**A target shear modulus among crystals that contain gold**

We're looking through 11 crystals that contain gold for a shear modulus of 17.9 GPa, with a tolerance of 0.9 GPa. The shear modulus of each candidate is calculated with CHGNet 0.3.0 in the chgnet package as we go.

We can write down the volume per atom for each candidate, since earlier calculations already give it:

| candidate | structure | volume per atom (Å³) |
|---|---|---|
| Cs2AuPtF6 | Fm-3m | 19.72 |
| Be5Au | F-43m | 9.63 |
| CuAu | P4/mmm | 14.97 |
| ZrAu2 | I4/mmm | 19.37 |
| AuPd3 | Cmmm | 16.04 |
| Ga2Au | antifluorite | 19.96 |
| MnAu | CsCl type | 16.73 |
| AuPt | P4/mmm | 16.93 |
| Au3Pt | Cu3Au type | 17.44 |
| TaAu | P4/mmm | 17.70 |
| Au3Pd | P-6m2 | 17.43 |

Here is what guides the choice: among crystals that contain gold, a larger volume per atom mostly goes with a lower shear modulus, going by earlier results. Our first calculation is for Cs2AuPtF6, which comes to 2.0 GPa. The result lies below the target. The next candidate therefore has a smaller volume per atom, namely AuPd3 at 16.04 Å³, and gives 17.7 GPa. So the search is over, since this crystal is the one being looked for.